The question is which pressure brings the mean nearest-neighbour distance of TiIr3O8 (C2/m) to 1.929 Å, within 0.001 Å. Calculations with PET-OMAD-S in UPET answer it. Runs are possible only at 0, 2.5, 5 and 10 GPa.

Run one is at 0 GPa. It gives 1.956 Å.

The value so far is too high. It is known that pressure usually brings the atoms closer together. This points to 2.5 GPa. The run there gave 1.949 Å.

Fitting a straight line to the last two points puts the target at about 9.6 GPa. The run at 10 GPa, the nearest option, gives 1.929 Å.

The value falls inside the tolerance. The search took three runs in all.

All runs appear below in the order in which they were made.

| pressure (GPa) | mean nearest-neighbour distance (Å) |
|---|---|
| 0 | 1.956 |
| 2.5 | 1.949 |
| 10 | 1.929 |